# Matching a required effective hole mass within a set of crystals that contain germanium

Calculations with TASK in GPAW 26.7.0 were run on one candidate at a time to find which of 8 crystals that contain germanium had an effective hole mass of 0.34 mₑ, within 0.02 mₑ. Before these calculations, the structures had been relaxed with rev-vdW-DF2.

The following values of minimum direct gap, one per candidate, came from earlier calculations.

| candidate | structure | minimum direct gap (eV) |
|---|---|---|
| Ge2SeS | Pmn2_1 | 1.645 |
| Ge4TeSe2S | Pm | 1.203 |
| Ge2SeS | P2_1/m | 1.656 |
| Ge2Sn2TeSe3 | Pm | 1.155 |
| Ge5Sn3TeSe7 | Pm | 1.170 |
| GeSnO2 | Cmc2_1 | 3.164 |
| ZnGeO2 | Cmc2_1 | 3.051 |
| InGe2BiS5 | P3m1 | 1.253 |

Candidates were picked using a trend seen in earlier results for crystals that contain germanium, where those with a larger minimum direct gap mostly showed a larger effective hole mass. Starting with Ge5Sn3TeSe7, the result was 0.37 mₑ. The value was too high. The search moved to a smaller minimum direct gap with Ge2Sn2TeSe3 (1.155 eV), which gave 0.34 mₑ. With a result within the tolerance around the target of 0.34 mₑ, this crystal was taken as the match after two runs.